At what strain along [100] under uniaxial stress does the mean nearest-neighbour distance of PbTiO3 (P4mm) reach 2.009 Å, within 0.002 Å? We answer this with calculations using AM05 in SIESTA 5.4.2. Only the following settings are available for runs: -3.6, -2.4, -1.2 and 0 %.

A first calculation at 0 % yields 2.015 Å. The value so far is too high. Since stretching a crystal usually moves its atoms apart, the next setting should be −1.2 %. The run at −1.2 % gives 2.005 Å. No setting meets the target of 2.009 Å. Its value lies between the results for the neighbouring settings −1.2 % and 0 %, but both miss the tolerance. The nearer one is −1.2 %, which gives 2.005 Å. Interpolating linearly between them, the target would be reached at about −0.7 %.